### Adjusting biaxial strain in the (0001) plane to reach a target mean nearest-neighbour distance in TaNb5C6 (R32)

For TaNb5C6 (R32), the biaxial strain in the (0001) plane is sought at which the mean nearest-neighbour distance equals 2.104 Å to within 0.002 Å. The calculations employ PET-MAD-S 1.6 and were run in UPET 0.3.1. The runs are restricted to -1.5, -1, -0.5 and 0 %, and no other settings are available.

The initial run was made at -0.5 % and produced 2.114 Å.

It is established that stretching a crystal usually moves its atoms apart. Given that the value so far is too high, the next setting to examine is -1.5 %, and its result is 2.094 Å.

A linear estimate from the last two results places the target at about -1.00 %. The run was made at -1 %, the closest setting available, and yielded 2.104 Å.

This lies within the tolerance of the target, and the search is concluded after three runs.